# Biaxial strain in the (110) plane as a control parameter for the in-plane stress of KNaNiF4 (I4mm)

The question addressed here is at which biaxial strain in the (110) plane the in-plane stress of KNaNiF4 (I4mm) reaches 1.50 GPa, within 0.20 GPa. It is answered by PBE calculations in VASP. Within the present scheme, calculations are possible exclusively at -2, -1, +1 and +2 %.

The search begins at +1 %, where the value is 0.75 GPa.

The current value is too low. It is known that more stretching needs more tensile stress. The search therefore moves to +2 %, which yields 1.40 GPa.

With this result inside the tolerance, the search ends.